At which biaxial strain in the (0001) plane does the mean nearest-neighbour distance of Sc2CO (R-3m) reach 2.272 Å, within 0.001 Å? I answer this with MACE-MPA-0 calculations in MACE. Keep in mind that the calculations cover just -0.8, 0, +0.8 and +1.6 %. Values in between were not computed.

The first calculation is at 0 %. It gives 2.281 Å.

With the value too high, I look at what we know: stretching a crystal usually moves its atoms apart. This points me to -0.8 %, and that run gives 2.272 Å. This is within the tolerance of the target, so I stop here after two runs.